Task: find the share of Sn replaced by In at which SnO (P4/nmm) has a density of states near the Fermi level of 0.17 states/eV per atom (tolerance 0.01 states/eV per atom). Method: PBE+D3(BJ), in VASP. Only the settings 0, 6.25, 12.5 and 25 % are available for calculation.

First run, at 0 %: 0.05 states/eV per atom.
Since the first run already sat at an end of the range and came out too low, every remaining candidate lies on one side of it. Next: 12.5 %. Result: 0.12 states/eV per atom.
By a straight line through the last two points, the target lies at about 21.4 %. Next run at 25 %, the nearest possible setting, gives 0.17 states/eV per atom.
The target is 0.17 states/eV per atom, and this result is within the tolerance. Total: three runs.